Target: an ionisation energy of 7.9 eV, within 0.1 eV, among 11 sheets that contain chlorine. Candidates are run one by one with AM05 in SIESTA 5.4.2. Candidates and their band gap, known from earlier calculations:

| candidate | band gap (eV) |
|---|---|
| TiCdCl6 | 2.034 |
| NiRuCl6 | 0.397 |
| TiRuCl6 | 0.824 |
| ZnCl2 | 4.954 |
| ZnCd3Cl8 | 4.303 |
| MgCl2 | 6.312 |
| CrCl3 | 1.626 |
| AlClO | 5.989 |
| TiCdBr5Cl | 1.497 |
| TiCdBrCl5 | 1.825 |
| TiCdBr3Cl3 | 1.688 |

Earlier results for sheets that contain chlorine show that those with a larger band gap mostly have a higher ionisation energy. This guides the choice here.

TiCdBrCl5 is run first and yields 7.4 eV.

That is too low, so a crystal with a larger band gap is next: TiCdCl6, at 2.034 eV. It gives 7.7 eV.

Too low, so next is ZnCl2, with its larger band gap (4.954 eV). It comes out at 7.9 eV.

That matches the target of 7.9 eV, so this is the crystal sought. The search ends after three runs.